**Finding the biaxial strain in the (0001) plane that gives Ta3Nb5N8 (P3m1) a chosen mean nearest-neighbour distance**

We look for the biaxial strain in the (0001) plane at which the mean nearest-neighbour distance of Ta3Nb5N8 (P3m1) reaches 2.206 Å within 0.001 Å, and answer this with PBEsol calculations in VASP 6.6.1. Calculations are possible at -2.4, -1.6, -0.8 and 0 % and at no intermediate or further settings.

The first run, at 0 %, gives 2.214 Å. The current result is too high. It is known that stretching a crystal usually moves its atoms apart. The search accordingly steps to -1.6 %, where the value becomes 2.199 Å. The last two runs, joined by a straight line, point to about -0.85 %. At -0.8 %, the nearest available setting, the result is 2.206 Å. The result meets the target within the tolerance, and the search stops after three runs.